**Share of Sr replaced by Ba required for a given Young's modulus of Sr2BrN (R-3m)**

Calculations with PBEsol, carried out in VASP 6.6.1, are used to find the share of Sr replaced by Ba that brings the Young's modulus of Sr2BrN (R-3m) to 49.9 GPa, within 1.0 GPa. Of all possible settings, only 0, 25, 50, 75 and 100 % are covered by calculations.

Starting at 25 % yields 66.1 GPa.

The result exceeds the target. To find the direction, a second run follows at 0 % and yields 75.3 GPa.

Drawing a straight line through the two latest results puts the target near 69 %. At 75 %, the nearest setting, the result is 53.9 GPa.

A straight line through the last two runs reaches the target at about 89 %. The nearest available setting is 100 %, which gives 49.5 GPa.

The search is complete after four runs, since the result lies within the tolerance.